## Search over strain along [001] under uniaxial stress for a chosen uniaxial stress of YSc2InN4 (P2/m)

Using PET-MAD-S 1.6 in UPET 0.3.1, I search for the strain along [001] under uniaxial stress that gives YSc2InN4 (P2/m) a uniaxial stress of −3.04 GPa, with a tolerance of 0.30 GPa. Runs are possible at -1, -0.5, +0.5 and +1 %, and at no settings outside this list.

The first run, at +0.5 %, gives 1.58 GPa. So far the result has been too high. More stretching needs more tensile stress, which is why I chose −1 % for the next run. The result was −3.05 GPa. The value is within the tolerance, which completes the search in two runs.